## Strain along [1-100] under uniaxial stress as a means to set the volume per atom of ZnSnO3 (R3c)

This section finds the strain along [1-100] under uniaxial stress at which ZnSnO3 (R3c) has a volume per atom of 11.295 Å³, within 0.010 Å³. The runs use PBEsol in the unnamed code. The calculations cover only the settings 0, +1.5, +3 and +4.5 %.

The search starts at +4.5 %. This gives 11.434 Å³. The next run uses +3 % and gives 11.378 Å³. This choice follows from the last result, which was too high, and from the fact that stretching a crystal usually gives it more volume.

The result moved the right way, not far enough. The search goes on to +1.5 %, which gives 11.323 Å³. The target is not yet reached, though the step went the right way. The next run at 0 % gives 11.268 Å³. The best available setting is 0 %, with 11.268 Å³. It is not within the tolerance of the target, 11.295 Å³. The target falls between the results of the neighbouring settings 0 % and +1.5 %. Interpolating linearly between them gives about +0.7 %.